**Uniaxial stress of Ba3SrNb2O9 (P-3m1) as a function of strain along [0001] under uniaxial stress**

The target is a uniaxial stress of −0.72 GPa for Ba3SrNb2O9 (P-3m1), within 0.10 GPa. The setting to vary is the strain along [0001] under uniaxial stress. Each run uses PBEsol in Quantum ESPRESSO. Runs are possible only at -2, -1, +1 and +2 %.

The first run is at +2 %. It gives 1.45 GPa. The value so far is too high. We know that more stretching needs more tensile stress. So the next setting is +1 %. It gives 0.71 GPa. Draw a straight line through the last two results. It meets the target near −0.9 %. So the next run is at −1 %, which gives −0.70 GPa. This is within the tolerance of the target value. We stop here after three runs.